# A search over pressure for a given band gap in HgI (I4/mmm)

The question is at which pressure the band gap of HgI (I4/mmm) reaches 1.44 eV, to within 0.03 eV. We answer it by calculation with r2SCAN+D3(BJ) in GPAW 26.7.0. The calculations are limited to a fixed set of settings, namely 0, 1, 2 and 3 GPa, and no values in between are available.

At 0 GPa, the starting point, the result is 1.72 eV. With the first run at one end of the range and its value too high, there is only one direction left to search. 2 GPa comes next and yields 1.24 eV. A linear estimate from the last two runs puts the target at roughly 1.2 GPa. The nearest setting is 1 GPa, which gives 1.45 eV. With this the target of 1.44 eV is reached within the tolerance, and the search ends after three runs.

It helps to have the runs side by side, so here they are in the order in which they were performed.

```
pressure (GPa)	band gap (eV)
0	1.72
2	1.24
1	1.45
```